Which of 12 crystals that contain selenium has a maximum zone-centre phonon frequency without LO shift of 414.4 cm⁻¹, within 8.0 cm⁻¹? The maximum zone-centre phonon frequency without LO shift is calculated for one candidate at a time with PET-OMAD-S in UPET. For all candidates, the mean atomic mass is available before the search begins. The values are as follows.

| candidate | structure | mean atomic mass (u) |
|---|---|---|
| AlPSe4 | I-4 | 62 |
| Cd5Te2Se2S | R3m | 101 |
| Mg2GeSnSe6 | R3 | 71 |
| Cd6Te2SeS3 | P31m | 92 |
| ZnSe | P6_222 | 72 |
| ZnH4SeN2 | P2_1 | 22 |
| Zn2Cd2SeS3 | P3m1 | 66 |
| Zn4Se3S | P-4m2 | 66 |
| WSe3 | P2_1/c | 105 |
| Cd5TeSe4 | I-4m2 | 101 |
| ZnSe | P6_3mc | 72 |
| CdCu2SnSe4 | I-42m | 84 |

In earlier results for crystals that contain selenium, the maximum zone-centre phonon frequency without LO shift mostly falls as the mean atomic mass rises, so that a higher mean atomic mass goes with a lower maximum zone-centre phonon frequency without LO shift. The candidates are chosen accordingly. The first crystal to be calculated is CdCu2SnSe4, and the result is 221.7 cm⁻¹. To bring the value up, the next candidate should have a lower mean atomic mass. The choice is ZnSe (P6_222), at 72 u, which gives 236.1 cm⁻¹. The result is below the target. The search therefore moves to a crystal with a lower mean atomic mass, Zn2Cd2SeS3 (66 u), which gives 329.7 cm⁻¹. The last two results, joined by a straight line, meet the target at a mean atomic mass of about 61 u. Of the remaining crystals, AlPSe4 (62 u) is closest. It gives 418.9 cm⁻¹. That meets the target of 414.4 cm⁻¹ within the tolerance, and the search stops after four runs.